At which thickness of a film with (11-20) faces does the ionisation energy of Zn2BeSe2S (P3m1) reach 5.89 eV, within 0.02 eV? Calculations with PBEsol in the unnamed plane-wave code answer this. Calculations are available only at 3.8, 5.7, 7.6 and 9.5 Å.

The first result, at 3.8 Å, is 6.16 eV. At the first setting, which lies at one end of those available, the value is too high. It follows that the next candidate is 7.6 Å. This run gives 5.88 eV. This is within the tolerance, so the search ends after two runs.